**Using the biaxial strain in the (001) plane to bring the mean nearest-neighbour distance of Cd6Te3Se2S (Cm) to a wanted value**

Suppose we need Cd6Te3Se2S (Cm) with a mean nearest-neighbour distance of 2.689 Å, within 0.001 Å. Which biaxial strain in the (001) plane achieves this? Calculations with PBE in VASP 6.6.1 will tell. Calculations are available only at the following settings: -2.25, -1.5, -0.75 and 0 %.

At -0.75 %, the first result is 2.693 Å.

Physics tells us that stretching a crystal usually moves its atoms apart. With the current value too high, the search moves to -2.25 %, which gives 2.683 Å.

The linear estimate from the last two runs is about -1.35 %. Taking the nearest setting, -1.5 %, we find 2.689 Å.

Since this result is within the tolerance of the target, no further run is needed.